Goal: a volume per atom of 30.53 Å³ ± 0.70 Å³ among 16 crystals of space group R3m. Candidates are calculated one by one (rev-vdW-DF2, VASP).

Each candidate's mean atomic mass is known beforehand and given below.

```
candidate      mean atomic mass (u)
AgPNCl                        47.08
Sc2TeSe2                      75.09
Zr2Si3GeC4                    38.74
NiPtS2                        79.47
Sc2Ge3Se6                     71.06
Bi2SeO2                      105.79
AlBSbAs                       58.62
AlInO3                        37.96
MgRuAs2                       68.80
Ga2TeS                        74.78
CdGeSe2                       85.75
HfSi4SnC4                     45.76
Mg3HgTe4                      97.99
Ga2PI                         74.33
ScInGe2Sb2Te8                112.10
Ta4TeS7                       89.65
```

Guide: for crystals of space group R3m, earlier results show a larger volume per atom mostly where the mean atomic mass is higher.

Start with HfSi4SnC4: 13.16 Å³.

Too low, hence Bi2SeO2, with mean atomic mass 105.79 u, which is higher. It gives 20.13 Å³.

Below the target, so a higher mean atomic mass is needed: ScInGe2Sb2Te8, at 112.10 u, gives 30.13 Å³.

So this crystal is the one sought.